Here we search for the thickness of a film with (110) faces that brings the ionisation energy of GaN (zinc blende) to 5.763 eV within 0.009 eV, using PBE in GPAW. The crystal structures were relaxed beforehand with a different method, PBEsol. Only 4.9, 8.1, 11.3 and 14.6 Å can be chosen as settings for a run.

We begin with 14.6 Å, which gives 5.794 eV.

With the first run at one end of the range giving too high a value, the search can only continue toward the other end. The next step is 11.3 Å, which yields 5.789 eV.

Right direction, not yet far enough. Going on to 4.9 Å gives 5.569 eV.

We now know the target falls between the results at 4.9 Å and 11.3 Å. At 8.1 Å, a setting between them, we get 5.766 eV.

That is within the tolerance, and the search ends here.

The following table summarises the runs discussed so far, from first to last.

| thickness (Å) | ionisation energy (eV) |
|---|---|
| 14.6 | 5.794 |
| 11.3 | 5.789 |
| 4.9 | 5.569 |
| 8.1 | 5.766 |